## Locating a target formation energy among crystals that contain titanium

A crystal with a formation energy of −1.5684 eV/atom, within 0.0800 eV/atom, was searched for among 12 crystals that contain titanium. To this end, the formation energy was computed with VASP 6.6.1, using OFR2, for one candidate at a time. The volume per atom of each candidate, as known from earlier calculations, is listed in the following table.

| candidate | volume per atom (Å³) |
|---|---|
| TiTa2W (Heusler) | 16.824 |
| TiTe (NiAs type) | 20.813 |
| Ba2TiNbO6 (Fm-3m) | 13.077 |
| Zr2TiZn (P4/mmm) | 19.108 |
| HfTi2MoN4 (Pmm2) | 10.043 |
| Ti3Al3Co2IrRu3 (Imm2) | 13.164 |
| TiGeN2O (Cc) | 15.346 |
| TiNb3Al12 (Im-3m) | 15.477 |
| Zr2TiAl (P4/mmm) | 19.544 |
| Ti2N2O (Cmc2_1) | 16.305 |
| Ti3NbAl12 (Im-3m) | 15.386 |
| Hf2TiNbN2 (Amm2) | 13.943 |

Candidates were selected with the help of earlier results for crystals that contain titanium, which show that a larger volume per atom mostly coincides with a higher formation energy. For TiNb3Al12, the first candidate, the formation energy was calculated as −0.3169 eV/atom. As the value was too high, HfTi2MoN4 was taken next because of its smaller volume per atom of 10.043 Å³. A value of −1.5660 eV/atom was obtained. Agreement within the tolerance was thereby obtained, and the search among the crystals was ended after two runs.